We search 10 crystals of space group Pm-3m for one with a density of 4.5 g/cm³, within 0.2 g/cm³. Each candidate is calculated in turn with HISS in the unnamed plane-wave code.

For guidance, the table below gives the known mean atomic mass of each candidate.

\begin{tabular}{lr}
\hline
candidate & mean atomic mass (u) \\
\hline
Cd8CuPt3 & 129.01 \\
BaSr3O4 & 58.02 \\
Mg4TeSe3 & 57.72 \\
Y3InO & 79.51 \\
TaV3C4 & 47.73 \\
Y3ScO & 65.53 \\
Ta3VC4 & 80.23 \\
Cd8Cu3Pt & 107.08 \\
Y3AlO & 61.94 \\
Y3GaO & 70.49 \\
\hline
\end{tabular}

Earlier results for crystals of space group Pm-3m show that those with a higher mean atomic mass mostly have a higher density. This guides the choice of candidates.

We start with Ta3VC4, which gives 12.8 g/cm³. We need a lower value, so we choose Mg4TeSe3 with its lower mean atomic mass of 57.72 u. It gives 4.4 g/cm³. This crystal is the one we were looking for.